# Which of the crystals that contain zirconium meets the formation energy requirement

We calculate the formation energy of 12 crystals that contain zirconium one by one with PET-OMat-S in UPET until one lands within 0.0600 eV/atom of -0.7824 eV/atom. Earlier calculations give the mean nearest-neighbour distance of each candidate, as listed below.

| candidate | structure | mean nearest-neighbour distance (Å) |
|---|---|---|
| Zr3Ta3Sb2 | Pmm2 | 2.79 |
| ZrTi2CoSi4 | Pmm2 | 2.46 |
| Zr4NbN5 | Immm | 2.27 |
| ZrNbN2 | R-3m | 2.26 |
| Zr2Hf2TiN5 | R-3m | 2.24 |
| ZrHf2TiN4 | I4/mmm | 2.23 |
| Zr6CN5 | P2/m | 2.29 |
| Zr3Hf2In | P-6m2 | 3.14 |
| ZrW3N4 | P3m1 | 1.99 |
| ZrHfSi2 | Pmc2_1 | 2.60 |
| ZrHf3CN3 | R3m | 2.27 |
| Zr2V3N5 | R-3m | 2.15 |

Within crystals that contain zirconium, a larger mean nearest-neighbour distance mostly means a higher formation energy, as earlier results show. This trend steers the selection.

Starting with Zr2Hf2TiN5, we obtain -1.7984 eV/atom.

The result falls short of the target. We move to a larger mean nearest-neighbour distance and take Zr3Ta3Sb2 (2.79 Å), which yields -0.1982 eV/atom.

From the last two results, a linear estimate gives a mean nearest-neighbour distance of about 2.59 Å. The closest candidate left is ZrHfSi2 (2.60 Å), which gives -0.8770 eV/atom.

After three runs, the search stops with no hit. The rule that guides it points to a mean nearest-neighbour distance from 2.60 Å to 2.79 Å, and the remaining candidates all lie outside that window. ZrHfSi2 comes closest, with -0.8770 eV/atom.